At which strain along [001] under uniaxial stress does the volume per atom of ZrHfO4 (Cmmm) come to 12.88 Å³, within a tolerance of 0.01 Å³? To answer this, a series of LAK calculations was run in VASP. Calculations are available only at 0, +1, +2 and +3 %, so the answer can be given only in terms of these settings.

A first calculation at +2 % gives a value of 12.97 Å³. It is established that stretching a crystal usually gives it more volume. As the value found up to this point is too high, the search continued at +1 %, where the calculation gave 12.93 Å³.

From a straight line through the last two results, the target should be reached at about -0.2 %, and the run at the nearest available setting, 0 %, yields 12.88 Å³. Since this agrees with the target of 12.88 Å³ within the tolerance, no further runs are needed.